We want the biaxial strain in the (100) plane at which the in-plane stress of NaLiCl2O8 (Amm2) reaches -1.4 GPa, within 0.1 GPa. PET-OMat-S calculations in UPET answer this. Only a fixed set of settings is available: -2.4, -1.2, +1.2 and +2.4 %.

We begin with +1.2 %. This gives 0.4 GPa.

Here more stretching needs more tensile stress. Our result is too high, so -2.4 % is the sensible next step. It yields -1.3 GPa.

That is close enough to -1.4 GPa, and we stop here after two runs.